Among 9 crystals of space group P6_3, a crystal with a band gap of 6.288 eV, within 0.100 eV, is sought. Each band gap comes from an HSE06 calculation in VASP 6.6.1, done one candidate after another. Before these calculations, all structures were relaxed with PBEsol. For every candidate, the mean atomic mass is known in advance:

```json
[
  {"candidate": "HfTiO4", "mean atomic mass (u)": 48.4},
  {"candidate": "LiIO3", "mean atomic mass (u)": 36.4},
  {"candidate": "SiGeO4", "mean atomic mass (u)": 27.5},
  {"candidate": "SbI3", "mean atomic mass (u)": 125.6},
  {"candidate": "Y3AlCdS7", "mean atomic mass (u)": 52.5},
  {"candidate": "SbCl3", "mean atomic mass (u)": 57.0},
  {"candidate": "TiGeO4", "mean atomic mass (u)": 30.7},
  {"candidate": "GeSnO4", "mean atomic mass (u)": 42.6},
  {"candidate": "SbBr3", "mean atomic mass (u)": 90.4}
]
```

Guiding the choice here is a trend from earlier results for crystals of space group P6_3, in which a higher mean atomic mass mostly comes with a smaller band gap.

SbBr3 is the first candidate. Its band gap is 2.845 eV.

Since the result is too low, SiGeO4 is chosen for its lower mean atomic mass (27.5 u). It gives 6.288 eV.

Here the result falls within the tolerance, identifying this crystal as the one looked for.